We want the biaxial strain in its plane at which In2SeS (single layer) has a film height of 5.296 Å, with a tolerance of 0.008 Å. Each run is a PBEsol calculation in GPAW 26.7.0. For this question, the set of allowed settings is fixed: -1.2, 0, +1.2 and +2.4 %.

Run 1 is at +2.4 % and gives 5.144 Å.

The result of the first run, made at the edge of the range of settings, was below the target. This leaves settings on one side only. Of these, 0 % is run next, with the result 5.246 Å.

The linear estimate from the last two runs is about -1.2 %. At -1.2 %, the nearest available setting, the result is 5.297 Å.

The value is close enough to the target of 5.296 Å, so no further run is needed.